The aim here is to find the biaxial strain in the (001) plane at which CaTiO3 (cubic perovskite) has a density of 3.79 g/cm³ to within 0.01 g/cm³. We address this with PET-OMat-S in UPET. Runs are available at -1, 0, +1 and +2 % and at no other settings.

The first run, at 0 %, gives 3.84 g/cm³. The value so far is too high. Since stretching a crystal usually lowers its density, the next run moved to +1 %, which gave 3.79 g/cm³. That result lies within the tolerance, and no further runs were needed. The search took two runs in total.